The question is this. At what pressure does the band gap of SnSO4 (Pnma) reach 4.688 eV, within 0.003 eV? We answer it with HSE06@PBE calculations in GPAW 26.7.0. The geometries come from an earlier relaxation with rVV10. We can only run the calculations at 0, 3, 6 and 9 GPa.

At 0 GPa, the starting point, the value is 4.966 eV. The first setting was the outermost one available. Its value was too high. So the remaining choices all lie on one side. We try 3 GPa next and obtain 4.762 eV.

The value moved towards the target but did not reach it. So we carry on to 6 GPa. It gives 4.686 eV. This is within the tolerance, so the search ends.